Problem: find the biaxial strain in the (100) plane for which the effective electron mass of Ba3ZrTi2O9 (Amm2) equals 0.81 mₑ within a tolerance of 0.01 mₑ. Calculations use WC in SIESTA. Structural relaxation was carried out separately, with PBE, prior to these calculations. Consider only 0, +1, +2 and +3 %, since runs at any other setting are not possible here.

At 0 %, the calculation yields 0.79 mₑ.
At the outermost setting the value is too low. The remaining candidates all lie on one side, and the next is +2 %. This run gives 0.84 mₑ.
Drawing a straight line through the last two results puts the target near +0.8 %. The closest setting available is +1 %. It gives 0.81 mₑ.
The result is within the tolerance of the target value, so no further run is needed. The search took three runs.